The question considered here is which thickness of a film with (11-20) faces brings the band gap of Zn2BeTeSe2 (P3m1) to 2.92 eV, to within 0.05 eV. It is answered by calculations in GPAW with PBEsol. The crystal structures used in these calculations had previously been relaxed with HSE06. Runs were possible at 4, 6, 8 and 9.9 Å only, and the discussion below is confined to these settings.

As a starting point, the calculation at 9.9 Å gives 1.90 eV. An extreme setting was chosen for the first run, and the result falls short of the target. Consequently the search is confined to one side of the range. The next run, at 6 Å, returns 2.15 eV. Although the change went the right way, it fell short of the target, so the setting is advanced to 4 Å. The result there is 2.89 eV. The result agrees with the target of 2.92 eV to within the tolerance, so no further runs are required.